Here is how I searched the 11 crystals of space group P6_3mc for one with a minimum direct gap of 0.54 eV, to within 0.10 eV. Each minimum direct gap was calculated separately with PBEsol in GPAW 26.7.0.

The table below lists the formation energy of each candidate, taken from earlier calculations.

```
candidate,formation energy (eV/atom)
KMgAs,-0.4666
CaAlBiO,-1.4892
BaGeO3,-2.2729
Zn3TeSe2,-0.5505
Mg2SeS,-1.3110
TaGaC2,0.3539
CsHgBr3,-1.1750
Ca2GeO4,-2.3141
CdSe,-0.5653
SiCO4,-1.6937
BeHgS2,-0.5202
```

Earlier results for crystals of space group P6_3mc show that those with a higher formation energy mostly have a smaller minimum direct gap, and I used this to guide the choice.

The search began with CaAlBiO, at 0.70 eV. Being too high, the result pointed to a crystal with a higher formation energy. That was Mg2SeS, at -1.3110 eV/atom, with a result of 2.65 eV. Mg2SeS did not behave as the rule of thumb suggested and moved the result away from the target. Evidently the formation energy is not the whole story, and I kept going. Since the result was above the target, I moved to KMgAs, with a higher formation energy of -0.4666 eV/atom, and got 0.33 eV. A linear estimate from the last two results gives a formation energy of roughly -0.5430 eV/atom, so I took Zn3TeSe2, the nearest of those left at -0.5505 eV/atom, and got 0.54 eV. This is therefore the crystal the search was meant to find, reached after four runs.